Using revPBE+D3(BJ) in CP2K, I searched for the strain along [0001] under uniaxial stress at which Cd2TeSe (R-3m) has a mean nearest-neighbour distance of 2.875 Å, within 0.001 Å. As for the grid, it covers -1.2, 0, +1.2 and +2.4 % and nothing in between, since no other settings could be run.

A first run at 0 % yields 2.872 Å.

So far the result is too low, and stretching a crystal usually moves its atoms apart. That points to +1.2 %, and running it gave 2.875 Å.

That is within tolerance of the target, so the search stops here.